Out of 8 ruthenium vacancies in crystals that contain ruthenium, I looked for one with a defect formation energy of 0.290 eV, within 0.060 eV. Each candidate was calculated in turn using LDA in VASP 6.6.1.

The following table shows the outward shift of the neighbours of each candidate, which was obtained in earlier calculations.

```
candidate  crystal structure                                                defect  mean outward shift of neighbours (Å)
AlRu3                  Fm-3m  Ru vacancy (next to 4 Al and 4 Ru), cell of 31 atoms                                −0.204
SrRuO3                  Cmcm                          Ru vacancy, cell of 29 atoms                                 0.244
RuSi                   P2_13                          Ru vacancy, cell of 31 atoms                                −0.066
CoIrRu                  P3m1                          Ru vacancy, cell of 26 atoms                                −0.007
Ru2B3               P6_3/mmc                          Ru vacancy, cell of 39 atoms                                −0.084
NbAlRu2               P4/mmm                          Ru vacancy, cell of 31 atoms                                −0.035
TaNbRu6               P4/mmm  Ru vacancy (next to 4 Nb and 8 Ru), cell of 31 atoms                                −0.014
NiRu                    R-3m                          Ru vacancy, cell of 31 atoms                                −0.044
```

Previous results indicate that, for ruthenium vacancies in crystals that contain ruthenium, those with a larger outward shift of the neighbours tend to have a higher defect formation energy as well. I used this to select the candidates.

1. First, the Ru vacancy in NiRu was calculated, and the result is 1.673 eV.
2. The value is above the target, so the next candidate has a smaller outward shift of the neighbours. This is the Ru vacancy in AlRu3 (−0.204 Å), which gives 0.303 eV.

This lies close enough to the target of 0.290 eV, so the search ended with this crystal after two runs.